Calculations with PET-OMat-S in UPET were used to find the biaxial strain in the (11-20) plane at which the strain normal to the plane of LiNbO3 (R3c) came to 0.372 %, to within 0.070 %. Runs were available for -1, -0.5, +0.5 and +1 %, and only for these.

The first run, at −1 %, gave 0.692 %.

The result up to this point was too high, and a crystal that is stretched in a plane usually gets thinner across it. The search accordingly moved to −0.5 %, where the value was 0.333 %.

With this the target of 0.372 % was met within the tolerance, and the search stopped.